Using PBE0@PBE in GPAW, we calculate the minimum direct gap of 11 crystals that contain rubidium one after the other until one of them comes within 0.300 eV of 3.008 eV. We took the structures as relaxed with PBEsol and did not relax them again.

We start from the known mean atomic mass of each candidate, listed here.

| candidate | structure | mean atomic mass (u) |
|---|---|---|
| Rb2BrCl | P4/mmm | 71.6 |
| RbF | rock salt | 52.2 |
| Rb2SnBr6 | Fm-3m | 85.5 |
| Rb2PtCl6 | Fm-3m | 64.3 |
| Rb3Sb | P6_3/mmc | 94.5 |
| RbNaLi2O2 | Pmn2_1 | 25.7 |
| RbClO4 | P4_2/nmc | 30.8 |
| Rb2LiRhCl6 | P-3m1 | 49.3 |
| RbSbF6 | R-3 | 40.2 |
| RbYCdAs2 | Cmc2_1 | 87.3 |
| RbInTe2 | I4/mcm | 113.9 |

In crystals that contain rubidium, as earlier results show, the minimum direct gap mostly decreases as the mean atomic mass becomes higher. This served as our guide in the search. The search begins with RbSbF6. Its minimum direct gap is 8.275 eV. To bring the value down, we take Rb3Sb, which has a higher mean atomic mass (94.5 u). This gives 1.423 eV. The next candidate is chosen with a straight line through the last two results, which meets the target at a mean atomic mass of about 81.9 u. This is closest to Rb2SnBr6 (85.5 u), which gives 2.979 eV. This crystal therefore meets the requirement, which completes the search after three runs.